**Screening crystals of space group I2_12_12_1 for a target longitudinal speed of sound**

I search 10 crystals of space group I2_12_12_1 for a longitudinal speed of sound of 3.738 km/s, within 0.200 km/s. Each candidate gets its own SevenNet-l3i5 calculation in SevenNet 0.13.0. For each candidate, the mean atomic mass is already known. The table gives it.

```
candidate   mean atomic mass (u)
SiGeSnN4                      39
SiTeS                         63
V2CoNiSiGe                    53
AsNO                          35
SbNO                          51
PNO                           20
LiInSeS                       58
MgZnSiO4                      26
CdSiSbAs                      84
AlGaAsP                       51
```

I let earlier results for crystals of space group I2_12_12_1 guide the choice. In those, the longitudinal speed of sound is mostly lower where the mean atomic mass is higher.

1. For MgZnSiO4, the first candidate, the longitudinal speed of sound comes out at 6.939 km/s.
2. That is too high, so I take a crystal with a higher mean atomic mass next: SiTeS, whose mean atomic mass is 63 u. It gives 3.086 km/s.
3. Going by a straight line through the last two results, the target lies near a mean atomic mass of 57 u. The closest remaining candidate is LiInSeS, at 58 u, which gives 3.708 km/s.

This lies within the tolerance, so the search ends with this crystal after three runs.